### Selecting a crystal by lattice parameter a from crystals of the CsCl type

I searched 11 crystals of the CsCl type for a lattice parameter a of 3.05 Å within 0.04 Å. The lattice parameter a of each candidate was computed individually with optB88-vdW in SIESTA 5.4.2.

The following table gives the known mean atomic mass for every candidate.

| candidate | mean atomic mass (u) |
|---|---|
| NbMo | 94.4 |
| VRe | 118.6 |
| VMo | 73.4 |
| TaMo | 138.4 |
| InAg | 111.3 |
| MgCu | 43.9 |
| AlNi | 42.8 |
| MnPd | 80.7 |
| TlBr | 142.1 |
| LuMg | 99.6 |
| LaIn | 126.9 |

In earlier results for crystals of the CsCl type, those with a higher mean atomic mass mostly had a larger lattice parameter a. I relied on this when choosing the next candidate. I began with InAg, which gave 3.53 Å. With the result too high, a lower mean atomic mass was called for, and VMo (73.4 u) came next, giving 3.07 Å. With this result inside the tolerance, this crystal is the one sought, found after two runs.